### Finding a specified ionisation energy among films with (110) faces

Aim of this experiment: find, among 12 films with (110) faces, one with an ionisation energy of 4.8 eV (tolerance 0.1 eV). Method: HSE06@PBE in GPAW, one candidate after the other. The crystal structures had been relaxed with LDA before these calculations. For each candidate, the band gap is known from previous calculations, as listed here.

| candidate | crystal structure | film | band gap (eV) |
|---|---|---|---|
| In3AsP2(110) | – | 12 Å, As at the surface | 1.64 |
| CdF2(110) | fluorite | 9.4 Å | 5.14 |
| SiO2(110) | P4_12_12 | 10.5 Å | 4.45 |
| GaSb(110) | zinc blende | 8.6 Å | 1.06 |
| CaO(110) | rock salt | 13.3 Å | 3.65 |
| Si2N2O(110) | – | 14 Å, N at the surface | 5.28 |
| CdTe(110) | zinc blende | 6.8 Å | 2.22 |
| CaF2(110) | fluorite | 9.4 Å | 7.63 |
| ZrHfO4(110) | I4_1/a | 3.5 Å | 5.52 |
| AgGaS2(110) | I-42d | 4.0 Å | 3.63 |
| SrO(110) | rock salt | 9.0 Å | 3.01 |
| Ta2O5(110) | Cmmm | 3.7 Å | 4.74 |

The choice is guided by earlier results for films with (110) faces. In those, crystals with a larger band gap mostly show a higher ionisation energy. For CdTe(110), the first candidate, the ionisation energy is 5.6 eV. Since we are above the target, we move to a smaller band gap. GaSb(110), at 1.06 eV, gives 4.8 eV. This value matches the target of 4.8 eV, so the crystal is the one sought, and we stop here.